Of 12 crystals that contain selenium, which reaches a density of 3.01 g/cm³, within 0.20 g/cm³? Calculations with PET-OMat-S in UPET 0.3.1 answer this, one candidate at a time.

For all candidates the mean atomic mass is known and listed below.

```
candidate    structure  mean atomic mass (u)
Mg5ZnCdSe7        Imm2                    61
SrTaSeO2        P4/mmm                    76
BaMgTeSe           R3m                    92
Fe2TeSe          P-6m2                    80
Mn2TeSe           R-3m                    79
Sn2PbTe2Se        P3m1                   130
Cu4SeC4S3N4        R3m                    33
Rb3KSe2Br12      P-4m2                    78
Ge3SnSe4          Cmmm                    82
Hg5SeS4             Cm                   121
Cd3TeSeS          P3m1                    96
Al4SeS3             Pm                    35
```

Within crystals that contain selenium, earlier results show mean atomic mass and density mostly rising together, a higher mean atomic mass with a higher density. This guides the search. Sn2PbTe2Se is calculated first and gives 6.70 g/cm³. The value lies above the target, so Mg5ZnCdSe7 is chosen for its lower mean atomic mass, 61 u. It yields 4.78 g/cm³. This is too high, so the next candidate has a lower mean atomic mass: Cu4SeC4S3N4, with 33 u. It gives 3.05 g/cm³. This is within the tolerance, and the search stops at this crystal after three runs.